# Finding the biaxial strain in the (0001) plane that gives W2TeSe3 (P3m1) the minimum direct gap we want

Here is how I looked for the biaxial strain in the (0001) plane that brings the minimum direct gap of W2TeSe3 (P3m1) to 1.15 eV, within 0.03 eV. All runs used r2SCAN+rVV10 in the unnamed plane-wave code. Runs are possible at -3, -1.5, 0, +1.5 and +3 % and at no setting in between.

First I tried +1.5 % and got 0.97 eV.

Too low, but with only one run I couldn't tell which way to move. A second run at 0 % gave 1.17 eV.

With 1.17 eV at 0 %, the target of 1.15 eV is reached, in two runs altogether.